# Which of the crystals of space group P2/c reaches the wanted formation energy

Which of 14 crystals of space group P2/c reaches a formation energy of -0.45 eV/atom, within 0.10 eV/atom? To answer this, the formation energy is computed with PBEsol in VASP for one candidate at a time.

For each candidate, the volume per atom is known from previous calculations. The values are as follows.

```
candidate	volume per atom (Å³)
TaInO4	12.108
GdTaO4	12.460
VInO4	10.976
BiSb	32.359
LaNbO4	13.485
NbInO4	12.056
CsKPtC2	25.778
Sc3InN4	11.542
SnPb	29.090
ScNbO4	11.533
HfTaSi4	14.984
MgWSe4	23.084
ZnWO4	10.965
ZnTeO4	11.222
```

For crystals of space group P2/c, a larger volume per atom has mostly been found together with a higher formation energy in earlier results. The search uses this to decide which candidate to calculate next.

Starting the search, ZnWO4 is calculated first and gives -2.00 eV/atom.

This is too low, so the next candidate should have a larger volume per atom. The choice is MgWSe4, whose volume per atom is 23.084 Å³, and it gives -0.42 eV/atom.

With this value the crystal meets the requirement, and no further candidates need to be calculated.